We have 12 crystals that contain oxygen and want one with a minimum direct gap of 2.070 eV, allowing 0.070 eV. Calculations with PBEsol in VASP 6.6.1 are made for one candidate at a time.

The formation energy of each candidate is known from earlier calculations and is listed below.

| candidate | structure | formation energy (eV/atom) |
|---|---|---|
| Li6BiAsO8 | P2 | -1.7582 |
| Zr3GeO8 | I-42m | -3.1289 |
| ScAl2InO6 | Imm2 | -2.8201 |
| V2Te2O9 | Fdd2 | -1.7759 |
| AlGaO3 | R-3c | -2.4585 |
| Al6MoO12 | R-3 | -2.7847 |
| Sc3InO6 | Cm | -3.0789 |
| HfTiO4 | P-4m2 | -3.3011 |
| Ti2SnPb3O9 | P4mm | -2.0953 |
| Ca2TaAlO6 | P4/mmm | -3.1068 |
| Li2GaInO4 | C2/m | -1.9182 |
| Sr2HfO4 | I4/mmm | -3.2939 |

A useful guide comes from earlier results for crystals that contain oxygen. Those with a higher formation energy mostly have a smaller minimum direct gap, so we pick candidates with this in mind.

Our first candidate, Zr3GeO8, has a minimum direct gap of 4.188 eV. The value lies above the target. Moving to a higher formation energy, we calculate Li6BiAsO8, whose formation energy is -1.7582 eV/atom, and get 1.990 eV. Joining the last two results by a straight line, we expect the target at a formation energy near -1.8081 eV/atom. The closest remaining candidate is V2Te2O9 (-1.7759 eV/atom), which gives 2.091 eV. This is the crystal we were looking for, and the search ends here after three runs.